### Searching films with (100) faces that contain molybdenum for a target surface energy

Which of these 15 films with (100) faces that contain molybdenum has a surface energy of 3.96 J/m², give or take 0.07 J/m²? We go through them one by one, computing the surface energy with PBEsol in the unnamed plane-wave code. Each candidate's mean nearest-neighbour distance is already known from earlier calculations, and the table below lists them:

```
candidate        crystal structure    film  mean nearest-neighbour distance (Å)
Al3Ru4Mo(100)               I4/mmm   8.5 Å                                 2.53
WMo5(100)                     P2/m   8.1 Å                                 2.56
Ag2Mo3(100)                   C2/m   6.8 Å                                 2.55
TaMo2(100)                    Fmmm   6.3 Å                                 2.58
W2MoSi4Ge2(100)               Fmm2   4.6 Å                                 2.54
WMo8(100)                   I4/mmm   9.4 Å                                 2.63
NbW2Mo3(100)                  C2/m  14.2 Å                                 2.67
W2MoSi6(100)                  C2/m   7.8 Å                                 2.53
TiMo8(100)                  I4/mmm   9.4 Å                                 2.60
WMoN2(100)                    Pmm2  12.8 Å                                 2.13
Ti4MoN5(100)                  C2/m  12.9 Å                                 2.01
TiMoN(100)                    Imma   4.1 Å                                 2.01
Ti3MoSi2C6(100)                 C2   4.8 Å                                 1.86
W5Mo2(100)                    Fmmm   7.9 Å                                 2.57
WMo3C4(100)                   Imm2   5.8 Å                                 2.08
```

Among earlier results for films with (100) faces that contain molybdenum, those with a larger mean nearest-neighbour distance mostly have a higher surface energy, so that is what guides the choice here.

First up is TiMo8(100), which gives 3.76 J/m². Since that is too low, NbW2Mo3(100), with a larger mean nearest-neighbour distance of 2.67 Å, is next. Result: 4.01 J/m². With that result, close to 3.96 J/m², this crystal is the one the search was looking for.